The aim is to find which of 10 crystals that contain calcium has a minimum direct gap of 7.874 eV to within 0.200 eV. Candidates are taken one at a time and calculated with r2SCAN-L in VASP.

From earlier calculations, the mean nearest-neighbour distance of each candidate is already known. The values are listed below.

```
candidate  structure  mean nearest-neighbour distance (Å)
CaTiF6         Fm-3m                                 1.92
Ca2MgSe3          Cc                                 2.65
Ca2SeS          R-3m                                 2.88
CaHfF6         Fm-3m                                 2.03
CaZrF6         Fm-3m                                 2.05
Ca2MgS3           Cc                                 2.53
CaO        rock salt                                 2.40
CaSiF6         Fm-3m                                 1.76
Ca2MgTe3          Cc                                 2.87
CaZnO2         P-4m2                                 2.08
```

In crystals that contain calcium, as earlier results show, the minimum direct gap mostly decreases as the mean nearest-neighbour distance becomes larger. This served as our guide in the search.

For CaZrF6, the first candidate, the calculated minimum direct gap is 7.053 eV. To bring the value up, we take CaTiF6, which has a smaller mean nearest-neighbour distance (1.92 Å). This gives 4.836 eV. Here the result for CaTiF6 went against the trend in mean nearest-neighbour distance, moving away from the target. We take this into account and continue. Since the value is too low, the next choice is CaSiF6, with a smaller mean nearest-neighbour distance of 1.76 Å. Its result is 7.796 eV. This crystal therefore meets the requirement, which completes the search after three runs.